This search covers 14 crystals that contain cadmium and targets a band gap of 0.654 eV within 0.100 eV. The band gap is calculated for each candidate in turn, with PBEsol in GPAW.

We start from the formation energy of the candidates, as found in earlier calculations.

| candidate | structure | formation energy (eV/atom) |
|---|---|---|
| Mg2CdBi2 | P-3m1 | -0.077 |
| CdAu | Pmma | -0.207 |
| MnIn2CdCl6 | R3 | -0.952 |
| Cd3S3O10 | P2_1 | -1.304 |
| ZnCd4Se3S2 | Cm | -0.608 |
| SrCdF4 | R-3m | -3.027 |
| ZnCdSnO3 | Pmm2 | -1.100 |
| CdSnS2 | I4/mcm | -0.040 |
| CdAs2 | I4_122 | -0.040 |
| MgCd2HgTe4 | Pm | -0.432 |
| Mg3Zn6Cd3Se8S4 | Cm | -0.803 |
| CdCu2SnTeSe3 | Aem2 | -0.290 |
| HfCd2Cu4SnS8 | Amm2 | -0.601 |
| V2Cd2O7 | C2/m | -1.936 |

For crystals that contain cadmium, earlier results suggest that the band gap is mostly smaller where the formation energy is higher, and the search follows this trend. Our first calculation, for Cd3S3O10, yields 3.441 eV. The result is above the target. Next is CdAs2, with a higher formation energy of -0.040 eV/atom, giving 0.279 eV. By a linear estimate the target lies at a formation energy of about -0.190 eV/atom. CdAu (-0.207 eV/atom) is the nearest candidate left and gives 0.000 eV. Against expectation, CdAu moved the result away from the target. The formation energy is clearly only part of the picture, and we continue. Since the value falls short, we try ZnCd4Se3S2, whose formation energy is lower at -0.608 eV/atom. It gives 0.678 eV. The search ends here, since this crystal is the one that matches 0.654 eV.